In this exercise we ask at which pressure the mean nearest-neighbour distance of Zn4SeS3 (P-43m) reaches 2.2916 Å, within 0.0060 Å. We answer it with PBE+U calculations in Quantum ESPRESSO 7.5. The available settings are limited to 0, 5, 10 and 15 GPa.

As a starting point we take 0 GPa, which gives 2.3833 Å. The value so far is too high. Since pressure usually brings the atoms closer together, the next setting should be 10 GPa. It gives 2.2923 Å. That is close enough to the target of 2.2916 Å, and we can stop.